Calculations with PBE in GPAW are run on one candidate at a time to find which of 12 crystals of space group Cm that contain phosphorus has a band gap of 0.4 eV, within 0.1 eV. All structures were relaxed with PBEsol before these calculations.

The candidates are listed below with their mean atomic mass, which is already known.

```
candidate	mean atomic mass (u)
Ga3AsPN	54.8
NbAsP	66.3
Ga5SbAs2P2	68.2
WMo4As4P	89.8
Ga4SbAs2P3	64.3
Al5Sb2As2P	55.9
AlGa4InAs2P4	57.9
Ga5InAs2P4	61.4
In7SbAs2P4	85.7
Ga6AsP5	54.0
Al7SbAs2P4	41.7
Ga7SbAs2P4	63.1
```

The choice is guided by earlier results for crystals of space group Cm that contain phosphorus: where the mean atomic mass is higher, the band gap is mostly smaller. Candidate one is Ga5InAs2P4: 0.9 eV. Above target. Next is Ga5SbAs2P2, whose mean atomic mass is higher, at 68.2 u. It returns 0.6 eV. Too high, so the search moves to a higher mean atomic mass and takes In7SbAs2P4, with 85.7 u. The result is 0.0 eV. Search closed without a match. On the results so far and the rule guiding the search, the wanted crystal should have a mean atomic mass between 68.2 u and 85.7 u, but none of the untried candidates falls within that range. The nearest result was that of Ga5SbAs2P2, at 0.6 eV.